The task is to locate the biaxial strain in the (110) plane at which Sr2SnO4 (I4/mmm) reaches a strain normal to the plane of 1.30 %, with a tolerance of 0.10 %. Calculations were done with r2SCAN in VASP. Only the following settings can be checked: -1.6, -0.8, +0.8 and +1.6 %.

First, at +0.8 %: -0.61 %. At this stage the value is too low. Given that a crystal that is stretched in a plane usually gets thinner across it, -0.8 % is the setting to try. It returns 0.63 %.

The next setting comes from a straight line through the last two runs, which hits the target at roughly -1.66 %. Nearest available is -1.6 %, with 1.28 %. Since this is within tolerance, the search ends after three runs.